At what share of Ge replaced by Si does BaAlGeH (P3m1) have a density of 4.19 g/cm³, within 0.05 g/cm³? PBE runs in Quantum ESPRESSO 7.5 are used to find out. At 0, 33.3, 66.7 and 100 % a run is possible, and at no other setting.

The first run, at 66.7 %, gives 4.04 g/cm³. Too low so far. With a single point the direction is unknown, so 100 % is tried next, giving 3.78 g/cm³. From the last two runs, a linear estimate gives roughly 47 %. 33.3 % is the nearest setting on offer, and it yields 4.30 g/cm³. Between 33.3 % and 66.7 %, two neighbouring settings, the result passes 4.19 g/cm³. Neither is close enough. 33.3 % is nearest, with 4.30 g/cm³. By a straight line, the target would be reached at about 47 %.